We search 9 crystals that contain boron for a Grüneisen parameter of 1.11, allowing a deviation of 0.04. The calculations, one candidate at a time, use PET-OMAD-S in UPET 0.3.1. From earlier calculations we know the formation energy of each candidate, and these values are collected in the table that follows.

<table>
<tr><th>candidate</th><th>formation energy (eV/atom)</th></tr>
<tr><td>B2SbAs (R3m)</td><td>0.23</td></tr>
<tr><td>AlBSb2 (R3m)</td><td>0.31</td></tr>
<tr><td>V2MoB6 (R-3m)</td><td>−0.63</td></tr>
<tr><td>B3SbAsP (Cm)</td><td>0.01</td></tr>
<tr><td>InB3P4 (I-42m)</td><td>−0.10</td></tr>
<tr><td>AlBSbP (P3m1)</td><td>−0.07</td></tr>
<tr><td>Al2BAsP2 (I-4m2)</td><td>−0.24</td></tr>
<tr><td>Zr2TaB6 (R-3m)</td><td>−0.98</td></tr>
<tr><td>TaMo2B6 (R-3m)</td><td>−0.46</td></tr>
</table>

Since earlier results for crystals that contain boron show that those with a higher formation energy mostly have a smaller Grüneisen parameter, we let the formation energy guide our choice.

As a first candidate we take B3SbAsP, which gives 0.66. Because the value is below the target, we look for a lower formation energy and take Al2BAsP2 (−0.24 eV/atom). Its result is 0.61. Contrary to the rule of thumb, Al2BAsP2 takes us further from the target. Clearly the formation energy does not decide everything, and the search goes on. Because the value is below the target, we look for a lower formation energy and take V2MoB6 (−0.63 eV/atom). Its result is 1.09. With this result the search is over, because this crystal is the one being sought.